Out of 12 crystals of four elements, which one has an effective hole mass of 0.7 mₑ, within 0.1 mₑ? We calculate effective hole mass one candidate at a time with rVV10 in VASP 6.6.1.

Here is the minimum direct gap of each candidate, from earlier calculations:

```
candidate,minimum direct gap (eV)
Si4Sn4Te9S3 (P1),0.969
AgBP2S6 (C2),1.069
Ge2BiSbTe5 (P3m1),0.454
Sc2GeSb2Te7 (P3m1),0.525
AlGaIn2O6 (P-6m2),1.705
H4CSN2 (Pnma),3.159
Pt2Sn2Se5S3 (Pm),0.927
H4SeCN2 (Pmc2_1),2.623
MoGePbO6 (P312),0.565
Mo2Te2SeS (Cm),0.772
Ge4PbTe4S (R3m),0.865
MgGeSn2O4 (Pm),1.937
```

Looking at earlier results for crystals of four elements, we see that a larger minimum direct gap usually comes with a larger effective hole mass. That tells us where to look.

The first candidate is Pt2Sn2Se5S3, which gives 0.4 mₑ. This is too low. A crystal with a larger minimum direct gap is next. This is AgBP2S6, with a minimum direct gap of 1.069 eV. It gives 0.9 mₑ. Too high. Next is Si4Sn4Te9S3, whose minimum direct gap is smaller at 0.969 eV, and it gives 0.7 mₑ. This crystal fits, and the search ends after three runs.